Let's find which of 11 crystals of space group P4/mmm that contain chlorine reaches a minimum direct gap of 4.09 eV, within 0.10 eV. The minimum direct gap of each candidate comes from PBE in SIESTA, one at a time.

The table below lists the volume per atom for every candidate, taken from earlier calculations.

```
candidate   volume per atom (Å³)
Rb2PdCl4                    32.5
Rb2BrCl                     34.0
CaMgCl4                     23.8
Cs2SrSnCl6                  36.7
Ag2BrCl                     21.7
Rb5ICl4                     38.9
Tl2PdCl4                    31.0
K2CdHgCl6                   28.9
K5ICl4                      34.5
Cs2BrCl                     38.8
Cs5ICl4                     44.6
```

The choice is guided by earlier results for crystals of space group P4/mmm that contain chlorine, in which a larger volume per atom mostly came with a larger minimum direct gap.

1. First we calculate Cs2SrSnCl6. The result is 1.79 eV.
2. We're under the target, so the next candidate should have a larger volume per atom. Cs5ICl4 has 44.6 Å³, and it comes out at 4.27 eV.
3. We're over the target, so the next candidate should have a smaller volume per atom. Rb5ICl4 has 38.9 Å³, and it comes out at 4.04 eV.

So this crystal is the match, and the search ends after three runs.